## ZrHfO4 (P-4m2): setting the minimum direct gap by means of strain along [001] under uniaxial stress

The strain along [001] under uniaxial stress is varied until the minimum direct gap of ZrHfO4 (P-4m2) equals 4.359 eV to within 0.005 eV. Each run is a calculation with PBE in GPAW. Runs can be carried out at -1.6, -0.8, 0, +0.8 and +1.6 % only.

At 0 %, the starting point, the calculation returns 4.336 eV. As the value is too low and its dependence on the setting is not yet known, the next run is made at -1.6 %, with the result 4.217 eV. Since the previous step led away from the target, the setting is moved to the other side, to +0.8 %, where the result is 4.349 eV. The direction of the last step was correct, though the target was not yet reached. A run at +1.6 %, further along, yields 4.362 eV. The result matches the target within the tolerance, and the workflow stops after four runs.